The aim is to find, among 12 crystals of space group P6/mmm, one with a Debye temperature of 313.77 K, within 20.00 K. Candidates are calculated one at a time with PBEsol in VASP.

Earlier calculations give the mean nearest-neighbour distance for each candidate, as listed below.

```
candidate  mean nearest-neighbour distance (Å)
Li2Zn                                   2.5668
Sn                                      3.0345
ScHf3B8                                 2.0354
TaB2                                    1.9969
CaPt5                                   2.7297
LaMg2Al3                                2.8963
LaAl3Ag2                                2.7840
In2Ni3Sn                                2.5980
SrIn2                                   3.1053
Li2Pt                                   2.4770
YB2                                     2.1562
WSe3                                    2.4506
```

In earlier results for crystals of space group P6/mmm, crystals with a larger mean nearest-neighbour distance mostly show a lower Debye temperature, and the candidates are chosen accordingly. For the first candidate, Li2Zn, the result is 347.10 K. Since the result is too high, In2Ni3Sn is chosen for its larger mean nearest-neighbour distance (2.5980 Å). It gives 327.35 K. Here the result falls within the tolerance, identifying this crystal as the one looked for.